**On the biaxial strain in the (0001) plane required for a given volume per atom of NbVN2 (P-6)**

The question considered here is which biaxial strain in the (0001) plane gives NbVN2 (P-6) a volume per atom of 9.97 Å³, to within 0.05 Å³. It is answered with r2SCAN calculations carried out in the unnamed plane-wave code. The set of settings at which calculations were possible is limited to -3, -1.5, 0, +1.5 and +3 %.

A first run is made at 0 %, giving 9.73 Å³.

Given that the present result is too low, and given that stretching a crystal usually gives it more volume, the appropriate next setting is +3 %. It gives 10.23 Å³.

A straight line through the preceding two runs meets the target at approximately +1.4 %. Since +1.5 % is the nearest setting available, the calculation is made there, giving 9.98 Å³.

With this result inside the tolerance, the search is complete after three runs.